In this section, 11 crystals that contain lithium were searched for one with a minimum direct gap of 8.52 eV to within 0.10 eV. The runs were made one after another with mBJ in VASP. Relaxation of the crystal structures had been carried out earlier, with PBE. For every candidate, the mean atomic mass had been known beforehand. The values are given below.

| candidate | structure | mean atomic mass (u) |
|---|---|---|
| LiBS2 | R3m | 20.5 |
| Li16Nb2N8O | R-3 | 15.7 |
| Li2ZrO3 | C2/c | 25.5 |
| Li2NbSbO6 | R3 | 32.5 |
| Li2NbCo3O8 | R-3m | 29.4 |
| Li2AlGaGe2 | R3m | 42.6 |
| Li3PO4 | Pnma | 14.5 |
| CsLiS2 | P3m1 | 51.0 |
| NaLiNb2O6 | R3 | 31.2 |
| LiGaO2 | Cmmm | 27.2 |
| Li5HfP3 | C2/c | 34.0 |

For crystals that contain lithium, earlier work had found that the minimum direct gap tended to be smaller when the mean atomic mass was higher. This served as a guide in choosing candidates. The first candidate was Li2ZrO3, whose minimum direct gap came out at 4.93 eV. As the value was below the target, Li3PO4 was calculated next, having a lower mean atomic mass, 14.5 u. It gave 8.57 eV. This result met the target of 8.52 eV within the tolerance, so the crystal sought had been identified after two runs.